Calculations with PBEsol in Quantum ESPRESSO were used to find the biaxial strain in the (001) plane at which TaNb3S8 (P2/m) has a mean nearest-neighbour distance of 2.427 Å, within 0.001 Å. The settings at which runs are possible are limited to -1.5, -0.75, 0, +0.75 and +1.5 %.

The search was started at -1.5 %, where 2.412 Å was obtained. It is known that stretching a crystal usually moves its atoms apart. With the current value too low, the search was therefore moved to -0.75 %, where 2.416 Å was found. A linear estimate from the last two runs puts the target at about +1.31 %, so the nearest setting available, +1.5 %, was used next. It gave 2.427 Å. This lies within the tolerance, and the search was stopped after three runs.